**Tuning the lattice parameter a of SiO2 (P6_3/mmc) by share of Si replaced by Ti**

At which share of Si replaced by Ti the lattice parameter a of SiO2 (P6_3/mmc) reaches 5.5439 Å, within 0.0300 Å, is determined below by a series of rigid-ion Morse calculations in LAMMPS 22 Jul 2025. The available runs are restricted to the settings 0, 25, 50, 75 and 100 %.

A first calculation at 0 % gives 5.2469 Å.
Because the initial run was made at the extreme setting and its value was too low, the search could continue in one direction only. At 25 % the value is 5.3827 Å.
A linear estimate from the last two runs places the target near 55 %. The closest setting available, 50 %, yields 5.5396 Å.
With this result the target of 5.5439 Å is met within the tolerance, and the search ends.